## Picking one of the crystals that contain molybdenum by its effective hole mass

We go through 9 crystals that contain molybdenum one at a time, computing the effective hole mass with LDA in SIESTA, until one lands within 0.02 mₑ of 2.35 mₑ. The structures come from an earlier relaxation with PBE+D3(BJ), a different method from the one used here. Below, the table gives each candidate with its minimum direct gap from earlier calculations.

| candidate | structure | minimum direct gap (eV) |
|---|---|---|
| WMo2Se3S3 | Cm | 1.32 |
| WMoS4 | Cm | 1.60 |
| WMo3S8 | Pmm2 | 1.44 |
| Mo2TeS3 | Imm2 | 0.68 |
| W3MoS8 | Imm2 | 1.55 |
| Mo4Se7S | P3m1 | 1.09 |
| WMo3Se4S4 | Cm | 1.32 |
| WMoSe2S2 | P-6m2 | 1.28 |
| W2MoSe3S3 | Cm | 1.49 |

Within crystals that contain molybdenum, earlier results show that a larger minimum direct gap mostly means a smaller effective hole mass. The search relies on this rule for these crystals only.

The calculation for WMo3Se4S4, our first pick, gives 0.80 mₑ.

Below target, so a smaller minimum direct gap is next: Mo4Se7S (1.09 eV) gives 1.04 mₑ.

Too low. We pick Mo2TeS3 with a smaller minimum direct gap of 0.68 eV and obtain 2.35 mₑ.

This is the crystal we want, and the search ends.